For In5Ni2AuPd2 (Pm), which biaxial strain in the (001) plane gives a volume per atom of 18.53 Å³, to within 0.03 Å³? Calculations with PBEsol, run in VASP, will tell us. The runs are restricted to -2, -1, 0, +1 and +2 %, and no other settings can be used.

At 0 %, the first calculation gives 18.21 Å³. Our value is too low. It is known that stretching a crystal usually gives it more volume, so the search continues with +1 %. This gives 18.36 Å³. From a straight line through the two most recent points, the target lies near +2.1 %. At +2 %, the nearest available setting, the result is 18.53 Å³. This result is close enough to the target, so no further runs are needed.